## Solution: picking one of the crystals of space group I-42m with a set band gap

Sought is a crystal among 15 crystals of space group I-42m whose band gap lies within 0.10 eV of 0.98 eV. Calculations use LDA in GPAW, one candidate after another. All structures come from an earlier relaxation with r2SCAN, a different method.

Each candidate's mean atomic mass is listed here:

```
candidate   mean atomic mass (u)
Li2MgGeSe4                 53.34
Cu2HgSbS4                  72.21
Mg2GaCuSe4                 62.22
Si7Sn                      39.41
Al3GaSe4                   58.32
BaZrAl2O6                  37.85
CdAu2SnS4                  94.16
MgAu2GeSe4                100.84
BaCaZr2O6                  45.59
ZnCd3S4                    66.36
Si7Ge                      33.65
Ga4AsPN2                   51.60
Li2GePbS4                  52.74
ZnCu2GeSe4                 72.62
HfZnCu2Se4                 85.86
```

For crystals of space group I-42m, earlier results suggest that a higher mean atomic mass mostly comes with a smaller band gap. The candidates are picked with this in mind. The first candidate is HfZnCu2Se4, with a band gap of 0.87 eV. The result lies below the target, so ZnCu2GeSe4, whose mean atomic mass is lower at 72.62 u, is tried. It gives 0.00 eV. With ZnCu2GeSe4, the result moved away from the target, which the rule of thumb did not predict. Mean atomic mass is not everything, and the search continues. Since the value is too low, the search moves to a lower mean atomic mass. The choice is Li2GePbS4 (52.74 u), which gives 2.06 eV. A straight line through the last two results puts the target at a mean atomic mass of about 63.16 u. Of the crystals left, Mg2GaCuSe4 comes nearest (62.22 u) and gives 0.89 eV. The search therefore ends here, after four runs, with the crystal that reaches 0.98 eV.